I looked among 14 crystals of three elements for an electronic permittivity of 4.401, within 0.200. The electronic permittivity was calculated for one candidate after another, with PBEsol in VASP.

The following table shows, for every candidate, the band gap known from earlier calculations.

```
candidate	band gap (eV)
Li2BrCl (P3m1)	5.036
CaTiO3 (I4/mcm)	2.339
Si2SnC3 (I-4m2)	1.045
PbTiO3 (cubic perovskite)	1.556
Na3BrCl2 (P-3m1)	4.170
ScOF (R-3m)	4.382
AsP2N5 (Cm)	2.431
SrCaF4 (P4/nmm)	6.902
Al2InP3 (I-4m2)	1.461
Na4I3Cl (Pm-3m)	3.807
TiSiO4 (I4_1md)	1.530
RbAuBr4 (P2_1/c)	1.459
KLiTe (P4/nmm)	2.471
BaPb3O4 (I4mm)	1.871
```

I relied on a trend seen in earlier results for crystals of three elements: where the band gap is larger, the electronic permittivity mostly falls.

I started with AsP2N5, which gives 5.664.

The result lies above the target, so the next candidate was Na4I3Cl, with a larger band gap of 3.807 eV. Its result is 3.235.

A straight line through the last two results puts the target at a band gap of about 3.146 eV. Of the remaining candidates, KLiTe comes nearest, at 2.471 eV. It gives 4.596.

I therefore take this crystal as the answer to the search, after three runs in total.